At which biaxial strain in the (001) plane does the density of AlSb (zinc blende) come to 4.14 g/cm³, within 0.01 g/cm³? Runs with PBE in VASP were made to find out. Runs were possible only at the following settings: -3.6, -2.4, -1.2 and 0 %.

The run at 0 % came first and gave 4.08 g/cm³. So far the value had been too low. It is known that stretching a crystal usually lowers its density. On that basis -2.4 % was chosen next, and it gave 4.19 g/cm³. A straight line through the last two runs reached the target at about -1.3 %. The nearest setting available, -1.2 %, gave 4.14 g/cm³. That met the target of 4.14 g/cm³ within the tolerance, so the search stopped.